This experiment searches 13 crystals that contain selenium for a maximum zone-centre phonon frequency without LO shift of 254 cm⁻¹, allowing 10 cm⁻¹ either way. Each candidate is calculated separately with PBE+D3(BJ), using VASP.

The following table lists the candidates with their mean atomic mass, which is known beforehand.

| candidate | structure | mean atomic mass (u) |
|---|---|---|
| In2SeS | P3m1 | 85.2 |
| Y2Se3 | R-3m | 82.9 |
| MoSeS | P6_3mc | 69.0 |
| Ga4Te2SeS | P3m1 | 80.6 |
| LiSe2ClO2 | Imm2 | 38.7 |
| Al4Se3S | P3m1 | 47.1 |
| HfSeS | P3m1 | 96.5 |
| ZrPtSe4 | P-3m1 | 100.4 |
| InSbSe3 | R3m | 94.7 |
| Ga3InTe2Se2 | P3m1 | 92.1 |
| Re2SeS3 | P3m1 | 91.3 |
| Zr3HfSe8 | P-3m1 | 90.3 |
| P2Se3 | P2_1/c | 59.8 |

Among crystals that contain selenium, a higher mean atomic mass has mostly gone together with a lower maximum zone-centre phonon frequency without LO shift in earlier results. The search uses this as a guide.

The first run is for P2Se3 and gives 383 cm⁻¹.

The result lies above the target, which points to a higher mean atomic mass. The next candidate is Ga4Te2SeS, with 80.6 u, and it gives 295 cm⁻¹.

Joining the last two results by a straight line gives a mean atomic mass of roughly 90.3 u for the target. The nearest candidate left is Zr3HfSe8 (90.3 u), and it gives 256 cm⁻¹.

This crystal is the one that was looked for, so the search ends here.